### Searching crystals of two elements for a target maximum atomic spin moment

This search looks among 10 crystals of two elements for one whose maximum atomic spin moment equals 3.648 μB, within 0.040 μB. Candidates are calculated one after the other with PBE in SIESTA 5.4.2. For each candidate, the density of states near the Fermi level is already known from previous calculations and is listed below.

| candidate | structure | DOS within 0.2 eV of the Fermi level (states/eV per atom) |
|---|---|---|
| Fe2Co3 | I4/mmm | 0.679 |
| Co3Ir | Pmm2 | 1.069 |
| Cr3Se4 | C2/m | 0.293 |
| CoPd | R-3m | 1.145 |
| CrAs | Pnma | 0.409 |
| Co3Rh | Cmmm | 1.294 |
| Co2Cu | P2/m | 1.132 |
| Ni4N | R-3m | 1.383 |
| FeNi | C2/m | 0.938 |
| FeNi4 | C2/m | 1.257 |

The choice of candidates is guided by earlier results for crystals of two elements: there, a higher density of states near the Fermi level mostly comes with a smaller maximum atomic spin moment.

The first crystal to be calculated is CoPd, and the result is 1.924 μB.

Because the value is too low, the search turns to Cr3Se4, which has a lower density of states near the Fermi level (0.293 states/eV per atom). The calculation gives 3.641 μB.

This value matches 3.648 μB within the tolerance, so this crystal is the one that was looked for.